## The mean nearest-neighbour distance of GeTe (R3m) as a function of biaxial strain in the (0001) plane, and where it meets the target

For GeTe (R3m), we look for the biaxial strain in the (0001) plane that brings the mean nearest-neighbour distance to 2.8511 Å, allowing a tolerance of 0.0020 Å. Each run is a calculation with PBEsol in VASP. It is worth stating the constraint explicitly: the only settings available for runs are -1.5, -0.75, 0, +0.75 and +1.5 %.

We begin at -0.75 % and obtain 2.8187 Å. The value so far is too low. Since stretching a crystal usually moves its atoms apart, the next setting should lie on the side this indicates, and so we take +0.75 %, which gives 2.8405 Å. Treating the last two runs as lying on a straight line, the target falls at about +1.48 %. At +1.5 %, the nearest available setting, we find 2.8506 Å. This is within the tolerance, and the search is complete after three runs.